The question is which of 12 crystals of space group P4/mmm that contain aluminium reaches a Young's modulus of 152 GPa, within 9 GPa. Candidates are calculated one after another using PET-MAD-S 1.6 in UPET. Each candidate and its mean nearest-neighbour distance, computed earlier:

| candidate | mean nearest-neighbour distance (Å) |
|---|---|
| TiNbAl6 | 2.709 |
| TiAl | 2.805 |
| Sc2AlGaAs4 | 2.688 |
| Y2Sc5AlN8 | 2.194 |
| YAlN2 | 2.288 |
| HfAl | 2.945 |
| Al5AgWMo | 2.715 |
| MgAl | 2.963 |
| TiTaAl2 | 2.821 |
| Al2CoRu | 2.526 |
| TaVAl6 | 2.682 |
| NbAl2Ir | 2.751 |

Earlier results for crystals of space group P4/mmm that contain aluminium show that those with a larger mean nearest-neighbour distance mostly have a lower Young's modulus. This guides the choice.

TaVAl6 is calculated first and gives 247 GPa.

That is too high, so the next candidate should have a larger mean nearest-neighbour distance: HfAl, with 2.945 Å, which gives 158 GPa.

Found after two runs: this crystal is within the tolerance of the target value.